# A target minimum direct gap among crystals of space group I4_1md

This section describes a search over 8 crystals of space group I4_1md. The target is a minimum direct gap of 1.0 eV, with a tolerance of 0.2 eV, and each minimum direct gap is computed with HSE06 in VASP 6.6.1, one candidate at a time. The crystal structures had been relaxed with r2SCAN before these calculations.

For every candidate we already know the mean atomic mass, as listed below.

```
candidate  mean atomic mass (u)
ScTaO4                     48.3
RuWO4                      58.2
SiGeO4                     27.5
In2S3                      65.2
Ga2S3                      47.1
Al2S3                      30.0
SrPdTe                    107.2
BaPdTe                    123.8
```

In crystals of space group I4_1md, as earlier results show, the minimum direct gap mostly decreases as the mean atomic mass becomes higher. This served as our guide in the search.

Our first candidate, In2S3, gives a minimum direct gap of 2.9 eV.

Since the value is too high, the next choice is SrPdTe, with a higher mean atomic mass of 107.2 u. Its result is 1.0 eV.

This is within the tolerance of the target value, so this crystal is the one we wanted and no further candidates need to be checked.